The task is to find, among 8 crystals of three elements, one with a mean nearest-neighbour distance of 2.5471 Å within 0.0300 Å. Candidates are calculated one by one with rVV10 in VASP.

Known values of the mean atomic mass for all candidates:

| candidate | mean atomic mass (u) |
|---|---|
| ScSbSe3 (R3m) | 80.7 |
| GeSnSe2 (R-3m) | 87.3 |
| PtWSe4 (P2/m) | 115.8 |
| ZrVS4 (P-3m1) | 45.1 |
| H5C9Cl (P-1) | 9.9 |
| MgHfO3 (I4/mcm) | 50.2 |
| MnBrN (P-6m2) | 49.6 |
| MgTiO3 (I4/mcm) | 24.0 |

Among crystals of three elements, a higher mean atomic mass has mostly gone with a larger mean nearest-neighbour distance in earlier results, and the search uses this as a guide. The search starts with MgTiO3, which gives 2.0055 Å. The result is too low. A crystal with a higher mean atomic mass follows, MgHfO3 at 50.2 u, and gives 2.1154 Å. Since the value lies below the target, ScSbSe3 is chosen next for its higher mean atomic mass of 80.7 u. It yields 2.7621 Å. After three runs, no crystal has been found. The results and the guiding rule place the mean atomic mass of the wanted crystal between 50.2 u and 80.7 u. None of the remaining candidates has a mean atomic mass in this interval. The nearest value, 2.7621 Å, belongs to ScSbSe3.